The search looks among 13 crystals that contain palladium for one with a bulk modulus of 157 GPa, within 2 GPa. Candidates are calculated one by one with MACE-MPA-0 in MACE. For each candidate, the formation energy is known from earlier calculations:

| candidate | structure | formation energy (eV/atom) |
|---|---|---|
| V6PdPt | P4/mmm | -0.186 |
| NiPd2PtGe2 | P-4m2 | -0.460 |
| GaPd5P | P4/mmm | -0.561 |
| Mn2PdPt | Pmmm | -0.317 |
| NiPd | WC type | 0.090 |
| Co5PdSi5Ge | Pmm2 | -0.348 |
| CoPd6PtSi8 | Pm | -0.560 |
| FePd6Pt | P4/mmm | -0.075 |
| Al5CoPd3 | Imm2 | -0.631 |
| Pd3Pt | Cu3Au type | -0.022 |
| Ni3PdGe4 | Cc | -0.319 |
| CoPd8 | I4/mmm | 0.006 |
| CoNi2Pd3 | Amm2 | 0.085 |

The choice among crystals that contain palladium is guided by earlier results. Within crystals that contain palladium, a higher formation energy mostly comes with a higher bulk modulus.

1. First, FePd6Pt is calculated: 176 GPa.
2. With the value too high, the next candidate is Mn2PdPt, with a lower formation energy (-0.317 eV/atom). It yields 168 GPa.
3. The result exceeds the target. NiPd2PtGe2, whose formation energy is lower at -0.460 eV/atom, follows and gives 164 GPa.
4. Since the value is above the target, CoPd6PtSi8 is chosen for its lower formation energy of -0.560 eV/atom. Its result is 157 GPa.

This is the crystal sought. The search took four runs.